At which share of Al replaced by Ga does the density of AlSb (zinc blende) come to 4.15 g/cm³, within 0.06 g/cm³? This was determined from PBE calculations in GPAW. The available settings are limited to 0, 25, 50, 75 and 100 %.

The first run, at 50 %, gives 4.71 g/cm³. This is too high, and from one run the direction to go is not known, so a second run is made at 0 %. It gives 4.11 g/cm³. With this, the tolerance is satisfied and the search was stopped. Interpolating between the runs, a value of exactly 4.15 g/cm³ is estimated at about 3.3 %.